PdPtIr2Si4 (Pm): volume per atom controlled by biaxial strain in the (001) plane

For PdPtIr2Si4 (Pm), the biaxial strain in the (001) plane is sought at which the volume per atom equals 14.59 Å³ within 0.03 Å³. All runs use PBEsol in GPAW 26.7.0. The data cover the settings -1.6, -0.8, 0, +0.8 and +1.6 % and no others.

The first run, at 0 %, gives 14.46 Å³. The value so far is too low. Since stretching a crystal usually gives it more volume, the next setting is +1.6 %, on the side this points to. It gives 14.72 Å³.

The last two runs, joined by a straight line, point to roughly +0.80 %. +0.8 % is the closest setting available and yields 14.59 Å³. That result meets the target of 14.59 Å³ within the tolerance, so no further runs are needed.